**Search over pressure for a set density of AlBP2 (C2/m)**

The density of AlBP2 (C2/m) should come to 3.032 g/cm³ (tolerance 0.010 g/cm³). The pressure is varied, and each setting is calculated with rev-vdW-DF2 in VASP 6.6.1. Calculations are limited to 0, 2, 4 and 8 GPa.

First run at 0 GPa: 2.833 g/cm³.

Current value too low. As pressure raises the density, 4 GPa is the setting to try now. It gives 2.940 g/cm³.

On a linear estimate the target lies at about 7.4 GPa. The closest setting that can be run is 8 GPa: 3.035 g/cm³.

That meets the target: 8 GPa, with 3.035 g/cm³, after three runs.